The candidates are 12 crystals of three elements. The goal is a formation energy of -0.244 eV/atom, within 0.060 eV/atom. We calculate the formation energy of one candidate after another, with PBEsol in VASP. The mean atomic mass of each candidate is already known:

```
candidate,structure,mean atomic mass (u)
FeAsO4,Cmcm,32
AlInSe3,C2/m,76
Ta4Si3Ge,Pmmm,110
Al3GaAu2,Pn-3m,91
TiTaSe4,Cmmm,91
InAlSb2,F-43m,96
ZnAu5Pt6,P-6m2,185
FeRhSi,P-62m,62
CeFeSi,P4/nmm,75
Rb2NbCl6,Fm-3m,53
Zr2InCo2,P4/mbm,83
RbAgF3,cubic perovskite,50
```

We choose by mean atomic mass. For crystals of three elements, a higher mean atomic mass has mostly gone with a higher formation energy.

Al3GaAu2 is calculated first. Its formation energy is -0.404 eV/atom. The value is too low. A higher mean atomic mass should help, so we try Ta4Si3Ge (110 u). It gives -0.251 eV/atom. This crystal fits. The search stops here.